The volume per atom of ReSeS (P-3m1) depends on the biaxial strain in the (0001) plane. We look for the setting that gives 18.216 Å³, within 0.020 Å³. Each run uses PBE+D3(BJ) in VASP. We restrict the search to the settings we can compute, which are 0, +1, +2 and +3 %.

The search starts at +3 %, with a result of 18.370 Å³.

Our current result is too high. Because stretching a crystal usually gives it more volume, we choose +2 % next. That run gives 18.212 Å³.

We are within the tolerance now, and the search stops after two runs.